# Tuning the volume per atom of K3TaO8 (I-42m) through the biaxial strain in the (001) plane

To find the biaxial strain in the (001) plane at which K3TaO8 (I-42m) attains a volume per atom of 14.87 Å³, within 0.03 Å³, we performed a series of PBEsol calculations with the unnamed plane-wave code. Since runs are possible only at -1.5, -0.75, 0, +0.75 and +1.5 %, the answer is restricted to these values.

Starting at -1.5 %, we obtain 14.69 Å³.

It is known that stretching a crystal usually gives it more volume. As the current result was too low, this pointed to -0.75 % as the next setting, and the run there gave 14.82 Å³.

Because the value moved towards the target but fell short, we went on to +0.75 %, where the calculation yields 15.11 Å³.

The target therefore lies between the results at -0.75 % and +0.75 %, so the next calculation was made at 0 %, between the two. It gives 14.96 Å³.

The target of 14.87 Å³ falls between the results obtained at -0.75 % and 0 %, which are neighbours among the available settings. Neither result is within the tolerance, however, and the search therefore found no setting. The closest is -0.75 %, which gave 14.82 Å³, while linear interpolation puts the crossing at about -0.48 %.

The runs described above are summarized in the following table in the sequence in which they were made.

```
strain (%)  volume per atom (Å³)
-1.5                       14.69
-0.75                      14.82
0.75                       15.11
0                          14.96
```